The question here is which of 11 crystals that contain scandium has a volume per atom of 18.56 Å³, within 0.30 Å³. The volume per atom is calculated with PBEsol in the unnamed plane-wave code, for one candidate at a time.

Each candidate's mean atomic mass is known beforehand, as the following table shows.

| candidate | structure | mean atomic mass (u) |
|---|---|---|
| Sc3AlN4 | Amm2 | 27 |
| YSc7In4N12 | I4mm | 43 |
| Sc5NiAg4 | P4/mmm | 71 |
| YSc8Ga2InN12 | C2/m | 36 |
| ScZrAgHg5 | Amm2 | 156 |
| ScAuO2 | P6_3/mmc | 68 |
| ScAlO3 | R-3c | 24 |
| ScAl6Te2C2 | Pm | 44 |
| Sc2BN3 | P4/mmm | 24 |
| ScAgS2 | P-42_1m | 54 |
| CuScO2 | P6_3/mmc | 35 |

Previous calculations on crystals that contain scandium indicate that the volume per atom is mostly larger where the mean atomic mass is higher. This relation, limited to crystals that contain scandium, is used to choose the next candidate.

1. We begin with ScAl6Te2C2, for which the calculation gives 18.09 Å³.
2. Since the result falls short of the target, we turn to a higher mean atomic mass and take ScAgS2, with 54 u, which gives 18.51 Å³.

This is the crystal that was sought, and the search ends here.